On the biaxial strain in the (0001) plane at which TaSe2 (CdI2 type) attains a set Fermi velocity

Sought: the biaxial strain in the (0001) plane at which the Fermi velocity of TaSe2 (CdI2 type) reaches 5.81 ×10⁵ m/s, within 0.04 ×10⁵ m/s. This is answered by calculations with r2SCAN+rVV10 in VASP 6.6.1. No settings other than -3, -2, -1 and 0 % are available for runs.

First, 0 % is tried, giving 5.21 ×10⁵ m/s.

The result from the first run, made at one end of the settings, is too low. The search is thus confined to one side, and -2 % follows. The value obtained is 5.78 ×10⁵ m/s.

This result lies within the tolerance, so no further runs are needed. Total: two runs.